## Search over biaxial strain in the (001) plane for a given maximum zone-centre phonon frequency without LO shift of MgAl2 (cubic Laves)

The aim is to find the biaxial strain in the (001) plane at which the maximum zone-centre phonon frequency without LO shift of MgAl2 (cubic Laves) reaches 415 cm⁻¹, to within 1 cm⁻¹. This is answered with MEAM calculations in LAMMPS. The available runs are restricted to -0.75, 0, +0.75 and +1.5 %.

The first run, at 0 %, gives 413 cm⁻¹. Too low so far. A second run, needed to establish the direction, is made at -0.75 % and returns 418 cm⁻¹. No setting meets the tolerance. The target of 415 cm⁻¹ lies between the results for the neighbouring settings -0.75 % and 0 %, but neither is close enough. The nearer is 0 %, at 413 cm⁻¹. A straight line between the two results reaches the target at about -0.30 %.